This search covers 10 crystals of four elements. The goal is a formation energy of −0.434 eV/atom within 0.090 eV/atom, and candidates are calculated one after another using PBEsol in VASP. The table below lists the mean nearest-neighbour distance of each candidate, taken from earlier calculations.

| candidate | structure | mean nearest-neighbour distance (Å) |
|---|---|---|
| Na2SrCdSb2 | Pmc2_1 | 3.071 |
| Hg4Te2SeS | Amm2 | 2.652 |
| YScIn2O6 | R3 | 2.112 |
| NbSnPb2O6 | P4/mmm | 2.182 |
| Al7CoNi4Pt2 | Pm | 2.490 |
| MnAl2Pt4Ir | R-3m | 2.548 |
| Ga2In2Te3Se | Fmm2 | 2.734 |
| La2VCrO6 | R-3 | 2.052 |
| TiNi2RuSi8 | Cmmm | 2.358 |
| HfSnPb2O6 | I4mm | 2.140 |

Among crystals of four elements, a larger mean nearest-neighbour distance has mostly gone with a higher formation energy in earlier results, and this guides which candidate to try next. We start with Ga2In2Te3Se. It gives −0.307 eV/atom. To bring the value down toward the target, we try a smaller mean nearest-neighbour distance. Hg4Te2SeS, at 2.652 Å, gives −0.141 eV/atom. The rule of thumb failed for Hg4Te2SeS, whose result moved away from the target. Mean nearest-neighbour distance is only part of the picture, and the search goes on. Since the value is too high, the next choice is MnAl2Pt4Ir, whose mean nearest-neighbour distance of 2.548 Å is smaller. It yields −0.482 eV/atom. That result is within the tolerance, so this crystal is the one sought.